MgB2 (P6/mmm): volume per atom as controlled by strain along [1-100] under uniaxial stress

Target: a volume per atom of 9.914 Å³ ± 0.020 Å³ for MgB2 (P6/mmm). The setting varied is strain along [1-100] under uniaxial stress, and each run is a PBE calculation in the unnamed plane-wave code. The available settings are limited to 0, +1.5, +3 and +4.5 %.

The first run, at 0 %, gives 9.616 Å³. The current value is too low, and stretching a crystal usually gives it more volume. The search therefore continued with +3 %, which produced 9.840 Å³. Drawing a straight line through the last two results puts the target near +4.0 %. At +4.5 %, the nearest setting available, the value is 9.959 Å³. Between the neighbouring settings +3 % and +4.5 % the result passes through 9.914 Å³, but no available setting lands within the tolerance. The best is +4.5 %, which gave 9.959 Å³. By linear interpolation the target would be reached at about +3.9 %.